### Tuning the volume per atom of GaAs (zinc blende) by strain along [111] under uniaxial stress

Target: a volume per atom of 23.314 Å³ for GaAs (zinc blende), within 0.030 Å³. I vary the strain along [111] under uniaxial stress and calculate with MS2, using GPAW. My choice is limited to 0, +1.2, +2.4 and +3.6 %.

At 0 % the result is 22.978 Å³. I need to correct a value that is too low. Given that stretching a crystal usually gives it more volume, the setting to try is +1.2 %. It yields 23.148 Å³. From a straight line through the last two runs: about +2.4 %. Next run at +2.4 %, the closest I can use. Result: 23.325 Å³. That is within the tolerance, so I stop here.